Selecting from crystals that contain bismuth by density

The task is to find which of 10 crystals that contain bismuth has a density of 8.055 g/cm³, within 0.100 g/cm³. The density is calculated for one candidate at a time with PBEsol in VASP.

Each candidate's mean atomic mass is known in advance. The values are:

```
candidate     structure  mean atomic mass (u)
GaBiO3             Imma                 65.34
ScBiTeO2           I4mm                 82.71
ScBiO3             P4mm                 60.39
CuBi2            I4/mcm                160.50
GaPbBiTe4         I-4m2                142.33
K2TaBiO6           Amm2                 56.41
Ti3Bi          P6_3/mmc                 88.15
NaTa2BiO6         Fm-3m                 68.99
Co2Cu3AgBi2         R3m                104.29
LaCu2BiSe2O2       P4mm                 83.12
```

Among crystals that contain bismuth, a higher mean atomic mass has mostly gone with a higher density in earlier results, and the search uses this to choose the next candidate.

1. First up is CuBi2, with a result of 11.428 g/cm³.
2. Too high, so we choose a lower mean atomic mass. The next candidate is ScBiTeO2 (82.71 u), which gives 7.700 g/cm³.
3. A linear estimate based on the last two results points to a mean atomic mass of about 90.12 u. The nearest candidate still available is Ti3Bi, with 88.15 u. It gives 8.137 g/cm³.

This crystal therefore meets the target of 8.055 g/cm³, and the search is complete after three runs.